Calculations with PBEsol in GPAW are used to determine the biaxial strain in the (100) plane at which the in-plane stress of PtRhMo2 (Pmm2) equals −5.4 GPa, within 0.6 GPa. Calculations are available only at the following settings: -1.6, -0.8, +0.8 and +1.6 %.

At −0.8 %, the first run yields −3.0 GPa. It is known that more stretching needs more tensile stress. As the value was too high, the search moved to −1.6 %, and the result was −5.8 GPa. The result agrees with the target of −5.4 GPa within the tolerance, so no further runs were made.